This search goes through 14 crystals that contain boron to find one with a volume per atom of 20.821 Å³ within 0.600 Å³. The calculations use rVV10 in the unnamed plane-wave code, one crystal at a time.

To guide the choice, the table below gives the known mean atomic mass of every candidate.

| candidate | structure | mean atomic mass (u) |
|---|---|---|
| InB3N4 | Amm2 | 25.41 |
| GaB2N3 | R32 | 22.23 |
| Al2B2AsN3 | P-6m2 | 24.07 |
| AlGa2BAs4 | Pmm2 | 59.62 |
| AlBAs2 | Amm2 | 46.91 |
| B2PN | Amm2 | 16.65 |
| In2B3As2N3 | R3m | 45.39 |
| B3SbN2 | P6_3/mmc | 30.37 |
| InB5SbN5 | P3m1 | 30.06 |
| BP | P-6m2 | 20.89 |
| GaB3Sb2N2 | Pmm2 | 46.71 |
| AlBN2 | Pmma | 16.45 |
| AlB2Sb3 | Amm2 | 68.98 |
| GaBSbN | R3m | 54.08 |

Among crystals that contain boron, a higher mean atomic mass has mostly gone together with a larger volume per atom in earlier results. The search uses this as a guide.

Starting with InB5SbN5, we obtain a volume per atom of 9.428 Å³. That is below the target, so we choose AlGa2BAs4, whose mean atomic mass of 59.62 u is higher. It gives 25.054 Å³. From a linear estimate through the last two results, the target lies near a mean atomic mass of 51.61 u. The closest remaining candidate is GaBSbN, at 54.08 u, which gives 15.847 Å³. According to the search rule and the results of the three runs made so far, the wanted mean atomic mass lies between 54.08 u and 59.62 u. None of the crystals not yet tried lies in that range. The search therefore ends without a match, the closest result being that of AlGa2BAs4 at 25.054 Å³.